## A crystal with the wanted volume per atom among crystals that contain magnesium

You want to know which of 11 crystals that contain magnesium comes to a volume per atom of 10.27 Å³, give or take 0.70 Å³. I work through them one at a time with PBE in VASP. The table below lists the mean atomic mass of each candidate, which is already known.

```json
[
  {"candidate": "Mg3Zn3Hg2Se4S4 (P1)", "mean atomic mass (u)": 69.6},
  {"candidate": "MgZnTe2 (R3m)", "mean atomic mass (u)": 86.2},
  {"candidate": "MgCd5O6 (Cm)", "mean atomic mass (u)": 56.9},
  {"candidate": "LiMg3Ag4 (Im-3m)", "mean atomic mass (u)": 63.9},
  {"candidate": "MgAg (C2/m)", "mean atomic mass (u)": 66.1},
  {"candidate": "Mg2CrNi5B2 (P4/mbm)", "mean atomic mass (u)": 41.6},
  {"candidate": "Mg3ZnHg2Se6 (P3m1)", "mean atomic mass (u)": 84.4},
  {"candidate": "Mg3GeO4 (Cmmm)", "mean atomic mass (u)": 26.2},
  {"candidate": "MgZn3Cu2O6 (R3)", "mean atomic mass (u)": 37.0},
  {"candidate": "Mg3Zn2CdO6 (Cm)", "mean atomic mass (u)": 34.3},
  {"candidate": "Mg3ZnO4 (P-3m1)", "mean atomic mass (u)": 25.3}
]
```

I let earlier results for crystals that contain magnesium guide the choice. In those, the volume per atom is mostly larger where the mean atomic mass is higher. MgZn3Cu2O6 goes first, at 12.23 Å³. The value is too high. Next is Mg3Zn2CdO6, with a lower mean atomic mass of 34.3 u, and it gives 12.99 Å³. With Mg3Zn2CdO6, the result gets worse instead of better, so the mean atomic mass does not settle everything. Since the result lies above the target, I pick Mg3GeO4, whose mean atomic mass is lower at 26.2 u. It gives 10.72 Å³. It falls within the tolerance, so this crystal is the one, found after three runs.